The question here is which of 9 crystals that contain oxygen has a maximum zone-centre phonon frequency without LO shift of 690 cm⁻¹, within 30 cm⁻¹. The maximum zone-centre phonon frequency without LO shift is calculated with PBE+D3(BJ)-ATM in the unnamed plane-wave code, one candidate at a time. Here are the candidates with their mean atomic masses, which are known in advance:

| candidate | mean atomic mass (u) |
|---|---|
| SiO2 (P3_121) | 20.03 |
| Sb2O3 (P-3m1) | 58.30 |
| La2O3 (P-3m1) | 65.16 |
| AlGaIn2O6 (P-6m2) | 42.23 |
| As2O3 (P-3m1) | 39.57 |
| BaSnO3 (cubic perovskite) | 60.81 |
| KSrCO3F (P-6m2) | 29.39 |
| Ba2ZrSnO6 (P4/mmm) | 58.06 |
| ZrSnO3 (R3m) | 51.59 |

For crystals that contain oxygen, earlier results suggest that the mean atomic mass and the maximum zone-centre phonon frequency without LO shift mostly move in opposite directions: a higher mean atomic mass tends to mean a lower maximum zone-centre phonon frequency without LO shift. I chose the candidates with this in mind.

The first calculation, for KSrCO3F, gave 1406 cm⁻¹. The result lies above the target. The next candidate was BaSnO3, with a higher mean atomic mass of 60.81 u, and it gave 593 cm⁻¹. Drawing a straight line through the last two results, the target should lie near a mean atomic mass of 57.06 u. The closest remaining candidate is Ba2ZrSnO6 (58.06 u), which gave 697 cm⁻¹. Since that is close enough to 690 cm⁻¹, this crystal is the one the search was meant to find, and the search ends after three runs.